Which of 13 crystals that contain manganese has a maximum instantaneous d-shell moment of 3.528 μB, within 0.060 μB? We calculate the maximum instantaneous d-shell moment for one candidate at a time with PBEsol+DMFT in w2dynamics 1.1.5 on the bands of Quantum ESPRESSO 7.5. All structures used here had first been relaxed with PBEsol. The DMFT results are for the paramagnetic state at 600 K.

Before starting, we gather the maximum lasting d-shell moments of the candidates from earlier calculations, as shown in the table below.

| candidate | structure | max. lasting moment of a d shell (μB) |
|---|---|---|
| Mn2B | I4/mcm | 0.35 |
| MnNi | CsCl type | 3.54 |
| Mn3Ga4 | Immm | 2.98 |
| SrMnSO6 | P312 | 2.96 |
| MnInNiRh | Pmmm | 3.83 |
| BaMn2Pb2 | I4/mmm | 3.68 |
| MnCo2Sn | Heusler | 3.52 |
| MnAlGe | P4/nmm | 1.80 |
| Mn3Si | Fm-3m | 2.22 |
| MnIr | P4/mmm | 1.77 |
| Mn2GaCo | F-43m | 2.59 |
| MnNi5 | Cmmm | 3.37 |
| MnGaInTe4 | I-4 | 4.76 |

Previous results for crystals that contain manganese point to a simple trend, in which those with a larger maximum lasting d-shell moment mostly also have a larger maximum instantaneous d-shell moment. The choice of candidates follows this trend.

1. The first candidate is BaMn2Pb2, and its maximum instantaneous d-shell moment comes out as 3.787 μB.
2. The result is above the target, so we pick a crystal with a smaller maximum lasting d-shell moment. MnNi5, at 3.37 μB, gives 3.566 μB.

Its value matches the target of 3.528 μB within the tolerance, so this is the crystal the search was meant to find.